Here we search 10 crystals that contain nickel for one whose shear modulus comes to 80 GPa within 2 GPa. Calculations with PET-OMat-S in UPET 0.3.1 are run for one candidate at a time.

The table below lists the volume per atom for each candidate, taken from earlier calculations.

| candidate | structure | volume per atom (Å³) |
|---|---|---|
| LaGaNi2Si | I4mm | 17.1 |
| Co2Ni3Pd | P3m1 | 11.7 |
| NaLiNi2O4 | C2/m | 9.5 |
| NiPd2PtSi4 | Pm | 14.4 |
| Ni3PtGe4 | Pm | 14.5 |
| Ni3Au5Sn8 | P-3m1 | 21.0 |
| Al2Ni3Sb2 | Cm | 16.1 |
| Li3CoNi5Ge3 | Imm2 | 11.3 |
| CoNi2AuSn4 | P2/m | 18.8 |
| Co6NiPd | Pm | 11.5 |

For crystals that contain nickel, earlier results show that the volume per atom and the shear modulus mostly move in opposite directions, so that a larger volume per atom goes with a lower shear modulus. We used this trend to pick the next candidate.

Our first choice is CoNi2AuSn4, with a calculated shear modulus of 37 GPa. Since we are below the target, we look for a smaller volume per atom. For Co2Ni3Pd it is 11.7 Å³, and the result is 89 GPa. The result is above the target. Following the rule of thumb, we turn to a larger volume per atom and try NiPd2PtSi4 (14.4 Å³), which gives 59 GPa. After three runs, the search ends without a match. The results so far and the rule that guided the search indicate that the crystal we want should have a volume per atom between 11.7 Å³ and 14.4 Å³. None of the candidates left untried falls in that range, however. The closest result came from Co2Ni3Pd, at 89 GPa.